We seek the strain along [010] under uniaxial stress at which W3Mo2Si10 (C2/m) has a volume per atom of 13.43 Å³, within 0.01 Å³. The answer comes from PBEsol calculations in VASP. The available settings are 0, +1, +2 and +3 %. No others can be used.

A first run at 0 % gives 13.34 Å³. The current result is too low. Because stretching a crystal usually gives it more volume, the search turned to +1 %, which gave 13.43 Å³. This is close enough to the target of 13.43 Å³. The search stops here.